Target: a volume per atom of 12.302 Å³ for Sr2TiSnO6 (I4/m), within 0.005 Å³. Setting: strain along [001] under uniaxial stress. Method: LDA in SIESTA. The available settings are limited to -0.75, 0, +0.75 and +1.5 %.

The search opens with a run at 0 %. The result is 12.263 Å³. +0.75 % comes next, because the value is too low and stretching a crystal usually gives it more volume. This run gives 12.299 Å³. This result is within tolerance, and the search is done.